The aim here is a band gap of 1.33 eV for Si7SnC8 (P3m1), accurate to 0.02 eV, and the setting to vary is the biaxial strain in the (0001) plane. All runs use r2SCAN in VASP. It is worth stating the constraint explicitly: the only settings available for runs are -1.6, -0.8, 0, +0.8 and +1.6 %.

The first calculation is done at 0 %. It gives 1.20 eV. The result lies below the target, and one run alone does not tell us the direction. At -0.8 % we get 1.07 eV.

A linear estimate from the last two runs puts the target at roughly +0.80 %. The nearest setting is +0.8 %, which gives 1.32 eV. That meets the tolerance, and we can stop after three runs.